For LaS (rock salt), we look for the biaxial strain in the (001) plane at which the in-plane stress comes to 3.64 GPa, allowing a deviation of 0.50 GPa. Each run uses optB88-vdW in CP2K. Calculations are available only at the following settings: -2, -1, +1 and +2 %.

To start, we try −2 %, which gives −5.06 GPa. So far the result is too low. We know that more stretching needs more tensile stress. Following that, the next run uses +1 % and yields 2.12 GPa. A straight line through the last two runs reaches the target at about +1.6 %. The nearest available setting is +2 %, which gives 3.94 GPa. Since this result is within the tolerance of the target, no further run is needed.